## Controlling the density of MoSe2 (P6_3/mmc) with the strain along [1-100] under uniaxial stress

The question here is at which strain along [1-100] under uniaxial stress the density of MoSe2 (P6_3/mmc) comes to 7.17 g/cm³, to within 0.01 g/cm³. Calculations with LDA in SIESTA are used to find it. Only the following settings can be computed: -2.25, -1.5, -0.75 and 0 %.

Our starting point is 0 %. There the result is 7.15 g/cm³. We know that stretching a crystal usually lowers its density. With the current value too low, this points to -1.5 % as the next setting, and the run there gives 7.21 g/cm³. A linear estimate from the last two runs points to about -0.50 %. The nearest setting we can use is -0.75 %, and it gives 7.18 g/cm³. The result is within the tolerance of the target value, so no further runs are needed. In total the search took three runs.